Goal: a maximum gap near the Fermi level of 2.19 eV, within 0.08 eV, among 11 rhenium-doped crystals. Method: PBEsol in the unnamed code, applied to one candidate after another.

The following table lists the distance to the site's neighbours of the candidates. All values come from earlier calculations.

```
candidate  crystal structure                      defect  mean distance to neighbours (Å)
ScTaO4                  P2/c  Re-doped, cell of 24 atoms                           1.9683
CdS              zinc blende  Re-doped, cell of 32 atoms                           2.2616
AlAs             zinc blende  Re-doped, cell of 54 atoms                           2.3956
MgO                rock salt  Re-doped, cell of 54 atoms                           2.1786
GaP              zinc blende  Re-doped, cell of 32 atoms                           2.2763
ZnS                 wurtzite  Re-doped, cell of 48 atoms                           2.2883
ZrO2                P4_2/nmc  Re-doped, cell of 48 atoms                           1.9927
PbTiO3                  P4mm  Re-doped, cell of 40 atoms                           2.4350
LaYNb2O8                  C2  Re-doped, cell of 24 atoms                           1.8900
LaNbO4                I4_1/a  Re-doped, cell of 48 atoms                           1.8509
LiNbO3                   R3c  Re-doped, cell of 40 atoms                           1.9423
```

Earlier results for rhenium-doped crystals show a trend. Those with a larger distance to the site's neighbours mostly have a smaller maximum gap near the Fermi level. We use this to guide the choice.

The search begins with Re-doped LaNbO4, which gives 2.60 eV. We are above the target. We pick a crystal with a larger distance to the site's neighbours. That is Re-doped LiNbO3, with 1.9423 Å, and it gives 2.07 eV. The linear estimate from the last two results is a distance to the site's neighbours of about 1.9216 Å. Among the remaining candidates, Re-doped LaYNb2O8 is nearest, with 1.8900 Å. The result is 2.19 eV. This is the crystal we wanted. No further candidates are needed.